Matching a desired minimum direct gap within a set of films with (010) faces

The task is to find, among 9 films with (010) faces, a crystal whose minimum direct gap is 0.99 eV, allowing a deviation of 0.07 eV. We calculate the candidates one after another with PBE in VASP 6.6.1.

Before we begin, it is helpful to see the mean nearest-neighbour distance of each candidate. The values in the table come from earlier calculations.

```json
[
  {"candidate": "Al3Ga2Sb2As3(010)", "crystal structure": "Cm", "film": "4.2 Å", "mean nearest-neighbour distance (Å)": 2.48},
  {"candidate": "NaAlO2(010)", "crystal structure": "Pna2_1", "film": "3.5 Å", "mean nearest-neighbour distance (Å)": 1.84},
  {"candidate": "AlGa3As2P2(010)", "crystal structure": "Cm", "film": "6.0 Å", "mean nearest-neighbour distance (Å)": 2.39},
  {"candidate": "Zn2CdSe3(010)", "crystal structure": "Imm2", "film": "18.7 Å", "mean nearest-neighbour distance (Å)": 2.49},
  {"candidate": "Ga3AsP2(010)", "crystal structure": "Imm2", "film": "11.8 Å", "mean nearest-neighbour distance (Å)": 2.39},
  {"candidate": "ZnAs(010)", "crystal structure": "Pbca", "film": "11.0 Å", "mean nearest-neighbour distance (Å)": 2.48},
  {"candidate": "Al5GaSb6(010)", "crystal structure": "Cm", "film": "19.8 Å", "mean nearest-neighbour distance (Å)": 2.69},
  {"candidate": "La2LuYO6(010)", "crystal structure": "Cm", "film": "5.7 Å", "mean nearest-neighbour distance (Å)": 2.19},
  {"candidate": "Mg2ZnO3(010)", "crystal structure": "Immm", "film": "8.5 Å", "mean nearest-neighbour distance (Å)": 2.12}
]
```

It helps to know a trend seen in earlier results for films with (010) faces: a larger mean nearest-neighbour distance usually comes with a smaller minimum direct gap. We rely on this trend when picking candidates.

To begin with, we calculate Mg2ZnO3(010) and find a minimum direct gap of 2.38 eV.

The result exceeds the target. Following the rule of thumb, we move to a larger mean nearest-neighbour distance and calculate Zn2CdSe3(010), whose mean nearest-neighbour distance is 2.49 Å. The result is 1.19 eV.

The result lies above the target. We therefore turn to Al5GaSb6(010), which has a larger mean nearest-neighbour distance of 2.69 Å, and obtain 0.96 eV.

With this result we have found the crystal we were looking for, and no further candidates need to be examined.